Calculations with PET-OMat-S in UPET are used to find the strain along [110] under uniaxial stress at which Si (diamond) has a volume per atom of 20.547 Å³, within 0.030 Å³. Runs are available only at the following settings: -2.4, -1.2, 0, +1.2 and +2.4 %.

The search starts at +2.4 %, where the result is 20.696 Å³. It is known that stretching a crystal usually gives it more volume. As the value so far is too high, 0 % is the appropriate next setting. It yields 20.418 Å³.

The last two runs define a straight line that meets the target at about +1.1 %. The nearest possible setting, +1.2 %, yields 20.556 Å³. This value is close enough to the target, and the search stops here.

The table below lists all runs described above, in the order in which they were made.

```
strain (%)	volume per atom (Å³)
2.4	20.696
0	20.418
1.2	20.556
```